**Screening of crystals of three elements by mean nearest-neighbour distance**

Target for this search: a mean nearest-neighbour distance of 2.62 Å, within 0.02 Å, among 8 crystals of three elements. The candidates are calculated one by one with SevenNet-0 in SevenNet 0.13.0.

For all candidates, the mean atomic mass is available in advance. The values are as follows.

```
candidate  structure  mean atomic mass (u)
Mn5Ni4Pt      P4/mmm                  70.5
Ti3AlRu8         R3m                  81.6
Co2NiSi6        Immm                  38.3
HfNbIr6        Fm-3m                 178.1
Si4Ge5Pb        Imm2                  68.3
In4N3F3           C2                  55.8
CoNi3Si8        Cmmm                  38.3
NbS2F           Amm2                  44.0
```

Earlier results for crystals of three elements show that those with a higher mean atomic mass mostly have a larger mean nearest-neighbour distance. This trend guides the choice of candidates here. The first calculation, for Si4Ge5Pb, yielded 2.45 Å. Too low. Following the rule of thumb, Ti3AlRu8 was chosen next for its higher mean atomic mass of 81.6 u, and it gave 2.66 Å. A linear estimate from the last two results placed the target at a mean atomic mass of about 79.1 u. The nearest candidate left was Mn5Ni4Pt (70.5 u), which gave 2.54 Å. The search ends here without a match. On the results so far and the rule that guided the search, the wanted crystal should have a mean atomic mass between 70.5 u and 81.6 u, yet none of the untried candidates falls in that range. The closest result was that of Ti3AlRu8, at 2.66 Å.